The goal is a volume per atom of 28.66 Å³ for Tl (hcp), within 0.05 Å³. We vary the biaxial strain in the plane normal to [001] and calculate with PBEsol in the unnamed code. Calculations are available only at -3, -2.5, -1.5, -1, -0.5, 0, +0.5, +1.5, +2 and +3 %.

The first run, at −1 %, gives 28.38 Å³.

Because stretching a crystal usually gives it more volume, a result that is too low points to +1.5 %. That setting gives 29.10 Å³.

A linear estimate from the last two runs gives about −0.03 %. We run at 0 %, the closest setting, and obtain 28.63 Å³.

The run at 0 % gives 28.63 Å³ and meets the target.